To find which of 9 films with (010) faces comes within 0.1 states/eV per atom of a density of states near the Fermi level of 2.0 states/eV per atom, I ran PBE in VASP 6.6.1 for one candidate at a time. For each candidate, the mean nearest-neighbour distance is known from previous calculations:

<table>
<tr><th>candidate</th><th>crystal structure</th><th>film</th><th>mean nearest-neighbour distance (Å)</th></tr>
<tr><td>TiSi(010)</td><td>Cmmm</td><td>14.6 Å</td><td>2.642</td></tr>
<tr><td>Zr2HfCN2(010)</td><td>Immm</td><td>9.2 Å</td><td>2.206</td></tr>
<tr><td>TiMo2(010)</td><td>Fmmm</td><td>9.1 Å</td><td>2.689</td></tr>
<tr><td>PdSe2(010)</td><td>Pa-3</td><td>12.5 Å</td><td>2.480</td></tr>
<tr><td>TiPtGe2(010)</td><td>Pmc2_1</td><td>19.4 Å</td><td>2.559</td></tr>
<tr><td>Pd3Pt2(010)</td><td>Immm</td><td>7.9 Å</td><td>2.736</td></tr>
<tr><td>FeCo(010)</td><td>Cmme</td><td>6.0 Å</td><td>2.412</td></tr>
<tr><td>Ta2WMo2(010)</td><td>Cm</td><td>9.1 Å</td><td>2.697</td></tr>
<tr><td>Ni2SiGe(010)</td><td>P2_1/m</td><td>6.8 Å</td><td>2.283</td></tr>
</table>

Earlier results for films with (010) faces point to a rule that holds for most of them: a larger mean nearest-neighbour distance goes with a higher density of states near the Fermi level. The candidates were picked on that basis. For Ta2WMo2(010), the first candidate, the result is 0.9 states/eV per atom. That is too low, so the next candidate has a larger mean nearest-neighbour distance: Pd3Pt2(010), at 2.736 Å. It gives 2.0 states/eV per atom. So this crystal is the one that was wanted, and no further candidates need to be checked.